Choosing the biaxial strain in the (001) plane that gives LaRh2As2 (P4/nmm) a wanted density of states near the Fermi level

Using PBE in Quantum ESPRESSO 7.5, we look for the biaxial strain in the (001) plane that brings the density of states near the Fermi level of LaRh2As2 (P4/nmm) to 0.642 states/eV per atom, within 0.006 states/eV per atom. Now, runs can be done at -1.5, -0.75, 0, +0.75 and +1.5 %, but not at any other setting.

Our opening run at 0 % yields 0.700 states/eV per atom.
That is too high, and from a single run we can't tell which way to move, so the second run goes at −1.5 %. It gives 0.642 states/eV per atom.
That result is within the tolerance, and the search ends.